**Finding the strain along [001] under uniaxial stress that gives SiO2 (I4_1/amd) the band gap we want**

This example shows how to search for the strain along [001] under uniaxial stress that brings the band gap of SiO2 (I4_1/amd) to 5.97 eV, within 0.01 eV. Each run is a PBEsol calculation in Quantum ESPRESSO 7.5. We are limited to a fixed set of settings here, namely -2, -1, 0, +1 and +2 %, so no other values can be chosen.

Our first calculation is at -1 %. The result is 6.14 eV.
Too high, then. One run alone does not show the direction, so we also run at +1 %, which gives 6.02 eV.
Using a linear estimate based on the last two runs, the target should lie at about +1.8 %. We try +2 %, the nearest available setting, which gives 5.95 eV.
The search stops here without a setting that works. For +1 % and +2 %, which sit side by side among the available settings, the results lie either side of 5.97 eV but both fall outside the tolerance. The better of the two is +2 %, at 5.95 eV. A straight line between them crosses the target at about +1.7 %.